The task is to find the thickness of a film with (110) faces at which NbP (I4_1md) has a mean nearest-neighbour distance of 2.4401 Å, to within 0.0020 Å. The mean nearest-neighbour distance is calculated with MACE-MPA-0+D3(BJ) in MACE. Runs are possible at 3.5, 4.7, 5.9 and 7 Å and at no other setting.

At 4.7 Å, the first calculation gives 2.4641 Å. Since the result is too high and one point alone does not give a direction, a second run follows at 7 Å. The result is 2.4402 Å. That result is close enough to 2.4401 Å, and the search stops after two runs.